We look for a crystal with a lattice parameter a of 6.0502 Å within 0.0800 Å among 12 crystals with the zinc-blende structure. Each candidate gets its own CHGNet 0.3.0+D3(BJ) calculation in the chgnet package.

The candidates and their known mean atomic masses:

```json
[
  {"candidate": "BeTe", "mean atomic mass (u)": 68.3},
  {"candidate": "SiGe", "mean atomic mass (u)": 50.4},
  {"candidate": "AlN", "mean atomic mass (u)": 20.5},
  {"candidate": "HgTe", "mean atomic mass (u)": 164.1},
  {"candidate": "BeSe", "mean atomic mass (u)": 44.0},
  {"candidate": "GaAs", "mean atomic mass (u)": 72.3},
  {"candidate": "AlAs", "mean atomic mass (u)": 51.0},
  {"candidate": "ZnTe", "mean atomic mass (u)": 96.5},
  {"candidate": "AlP", "mean atomic mass (u)": 29.0},
  {"candidate": "GdO", "mean atomic mass (u)": 86.6},
  {"candidate": "MgTe", "mean atomic mass (u)": 76.0},
  {"candidate": "GaSb", "mean atomic mass (u)": 95.7}
]
```

Among crystals with the zinc-blende structure, a higher mean atomic mass mostly goes with a larger lattice parameter a, according to earlier results. This guides our choice of candidates. BeSe comes first. Its lattice parameter a is 5.1056 Å. The value lies below the target, so the next candidate has a higher mean atomic mass: GdO at 86.6 u, giving 3.7484 Å. The result for GdO moves away from the target, against the rule of thumb, so the mean atomic mass is not all that counts. The search continues. Since the value is too low, we choose HgTe, with a higher mean atomic mass of 164.1 u, and obtain 6.5474 Å. We need a lower mean atomic mass and take ZnTe, with 96.5 u. It returns 6.0917 Å. The result satisfies the target 6.0502 Å, so the search ends here. It takes four runs.